Finding a match for a given density in crystals that contain nickel

Which of these 13 crystals that contain nickel has a density of 7.72 g/cm³, within 0.20 g/cm³? We calculate the density one candidate at a time, using r2SCAN in the unnamed plane-wave code.

Known mean atomic mass for all candidates:

| candidate | mean atomic mass (u) |
|---|---|
| CaCoNiGe2 (I-4m2) | 61 |
| CoNi3Si8 (I4/mmm) | 38 |
| MnZnNiRh (Pmmm) | 70 |
| NiPd2Sn (Heusler) | 98 |
| InNiAu2Sn2 (Immm) | 134 |
| InNiCu2 (F-43m) | 75 |
| Al2NiB6 (R-3m) | 20 |
| Ni3Pt5Si7Ge (Pm) | 89 |
| Cd3Ni2Pt2Sn3 (Pm) | 120 |
| Al3NiPtRh (P4mm) | 73 |
| Al8Ni2CuAgPt4 (Imm2) | 80 |
| CoNi2B3 (Amm2) | 35 |
| Hf2Ni3S2 (R-3m) | 85 |

In earlier results for crystals that contain nickel, mean atomic mass and density mostly rise together. A higher mean atomic mass points to a higher density. The next candidate is picked on that basis.

InNiAu2Sn2 is calculated first and gives 11.30 g/cm³.

Above target. Next candidate: Hf2Ni3S2, whose mean atomic mass is lower at 85 u. Result: 9.72 g/cm³.

A linear estimate puts the target at about 23 u in mean atomic mass. The nearest candidate left is Al2NiB6, with 20 u. Result: 3.98 g/cm³.

Linear estimate from the last two results: mean atomic mass near 62 u. Closest remaining candidate: CaCoNiGe2, at 61 u. Result: 6.17 g/cm³.

Too low, so we look for a higher mean atomic mass. Al8Ni2CuAgPt4 has 80 u. It gives 9.69 g/cm³.

A straight line through the last two results puts the target at a mean atomic mass of about 69 u. Of those left, MnZnNiRh comes nearest (70 u). It gives 9.10 g/cm³.

Summary after six runs: the wanted crystal should have a mean atomic mass from 61 u to 70 u. This estimate comes from the results and the search rule. No remaining candidate fits the interval. The best result was 9.10 g/cm³, for MnZnNiRh.